The question here is which of 12 crystals of four elements reaches a formation energy of -1.9043 eV/atom, give or take 0.1000 eV/atom. We calculated the formation energy one candidate at a time, using PBEsol in VASP 6.6.1. The known mean atomic mass values of the candidates are these:

| candidate | mean atomic mass (u) |
|---|---|
| Mn2Cu2BiAs (P4mm) | 87 |
| Al6CoNiRu (P3m1) | 42 |
| Sr2NbRuO6 (P4/mbm) | 47 |
| Li2AlGaO4 (Pmn2_1) | 22 |
| Y2AlRuO6 (P4/mmm) | 40 |
| AlIn3PN3 (Pm) | 56 |
| Ba2Na3LaO6 (P4/mmm) | 48 |
| BaZr2PbO6 (P4/mmm) | 62 |
| Mg2MoSiO7 (Cm) | 26 |
| LaFe2BiO6 (P4/mmm) | 56 |
| ZnCd5Se4S2 (P3m1) | 84 |
| AlIn3AsN3 (Pm) | 61 |

To pick candidates, we used a trend from earlier results for crystals of four elements. There, a higher mean atomic mass mostly comes with a higher formation energy.

1. The first candidate is Y2AlRuO6, and its formation energy comes out as -2.5657 eV/atom.
2. Since this is too low, the next candidate should have a higher mean atomic mass. We chose Ba2Na3LaO6 (48 u) and got -1.8542 eV/atom.

That is close enough, so this is the one.